**Picking a crystal with a set maximum zone-centre phonon frequency without LO shift from crystals of space group P-3m1**

Among 13 crystals of space group P-3m1, which one reaches a maximum zone-centre phonon frequency without LO shift of 245 cm⁻¹, within 20 cm⁻¹? Candidates are calculated one by one with SevenNet-0 in SevenNet 0.13.0. Already known for every crystal is the mean atomic mass, given in the table below.

```
candidate  mean atomic mass (u)
VMnAs2                     63.9
Na2MnCoO4                  28.0
LuScO3                     53.6
LaYAl2O6                   37.8
Ti4Fe2CN                   41.1
Nb2VCN2                    46.1
Zr2HfCN2                   66.8
Ni2PtSi6                   53.4
Ni2IrSi6                   53.1
ScAlCu2O4                  32.9
Ba2TiNbS6                  60.8
Co2NiW3                   121.3
Zn6SeSO4                   47.3
```

To pick the next candidate, it helps that earlier results for crystals of space group P-3m1 show the maximum zone-centre phonon frequency without LO shift mostly falling as the mean atomic mass rises: a higher mean atomic mass tends to mean a lower maximum zone-centre phonon frequency without LO shift.

I began with Zn6SeSO4 and got a maximum zone-centre phonon frequency without LO shift of 431 cm⁻¹.

Since the result is above the target, I picked Zr2HfCN2, with a higher mean atomic mass of 66.8 u, and got 530 cm⁻¹.

Here Zr2HfCN2 breaks the rule of thumb, moving away from the target, so more than mean atomic mass matters. To bring the value down, Co2NiW3 is next, as its mean atomic mass is higher (121.3 u). The result is 257 cm⁻¹.

Close enough: this is the crystal that was wanted.